The question here is at which strain along [010] under uniaxial stress the volume per atom of Ti3TaSi2Ge2 (Pmmm) reaches 16.05 Å³, within 0.02 Å³. I answered it with MACE-MPA-0 calculations in MACE 0.3.16. I should say that runs are possible at 0, +1.5, +3 and +4.5 % and at nothing in between.

Starting at +1.5 %, the result was 15.91 Å³.
Up to now the value is too low. It is known that stretching a crystal usually gives it more volume. Following that, the search moves on to +3 %, where the result is 16.06 Å³.
That meets the target within the tolerance, so there was no need to go further. In all, the search used two runs.
Interpolating between the runs, exactly 16.05 Å³ would be reached at about +2.90 %.